# A target maximum zone-centre phonon frequency without LO shift among crystals of space group R32

Which of 11 crystals of space group R32 comes to a maximum zone-centre phonon frequency without LO shift of 242.03 cm⁻¹, within 20.00 cm⁻¹, is found by calculating the candidates one after another with r2SCAN in the unnamed code. Earlier calculations already provide the mean nearest-neighbour distance of each candidate, as listed below.

```
candidate,mean nearest-neighbour distance (Å)
CrBiO3,2.08
W5Mo3,2.60
PtRu5,2.66
YInO3,2.18
SrHfAl2O6,1.95
ZrAl2PbO6,1.97
ScGaO3,1.99
W3P2C,2.35
YScO3,2.15
Cu5Sn,2.60
Nb3Al2W3,2.61
```

The choice of candidates is guided by what earlier results show for crystals of space group R32: a larger mean nearest-neighbour distance usually comes with a lower maximum zone-centre phonon frequency without LO shift.

First in line is Nb3Al2W3, with a result of 322.42 cm⁻¹. Too high, so we move to a larger mean nearest-neighbour distance. The choice is PtRu5, whose mean nearest-neighbour distance is 2.66 Å, and its result is 242.34 cm⁻¹. The value now falls within the accepted range around the target, so this is the crystal the search was after.